Finding the biaxial strain in the plane normal to [001] that gives TiB2 (P6/mmm) the wanted shortest interatomic distance

At what biaxial strain in the plane normal to [001] does the shortest interatomic distance of TiB2 (P6/mmm) come to 1.769 Å (within 0.004 Å)? To find out, we ran PBE calculations in the unnamed plane-wave code. Runs can only be done at the following settings: -3, -2.5, -2, -1, -0.5, 0, +0.5, +1, +1.5, +2, +2.5 and +3 %.

Starting at 0 %, we get 1.751 Å. The value so far is too low. Since stretching a crystal usually moves its atoms apart, the next setting to try is +2.5 %, and it gives 1.795 Å.

A linear estimate from the last two runs gives about +1.02 %. The nearest setting we can use is +1 %, and it gives 1.768 Å. That lands within the tolerance, so we are done after three runs.